The goal is to find the share of Sr replaced by Pb at which the formation energy for BaSr3HF7 (Amm2) comes to −2.3450 eV/atom, within 0.0600 eV/atom. I ran PBEsol calculations in VASP 6.6.1 at several settings. For reference, the setup only allows runs at 0, 33.3, 66.7 and 100 %.

First run: 0 %, giving −3.5018 eV/atom. Since the first run used an extreme setting and its value was too low, the search can only move one way from there. The next run, with 66.7 %, gave −2.7487 eV/atom. That moved the right way but not far enough, so the next run is further on, at 100 %. It gives −2.3504 eV/atom. Good enough, as it's inside the tolerance, and the search ends there.